The question is at which share of O replaced by S the volume per atom of WO3 (ReO3 type) reaches 14.212 Å³, within 0.600 Å³. Calculations with vdW-DF-C09 in SIESTA 5.4.2 answer it. Runs are available only at 0, 33.3, 66.7, 83.3 and 100 %.

At 66.7 %, the first run gives 20.734 Å³.

The value is above the target. The direction is not yet known. A second run at 33.3 % gives 17.039 Å³.

A straight line through the last two results meets the target near 8 %. The run at 0 % gives 13.880 Å³.

No further runs are needed. The tolerance is met.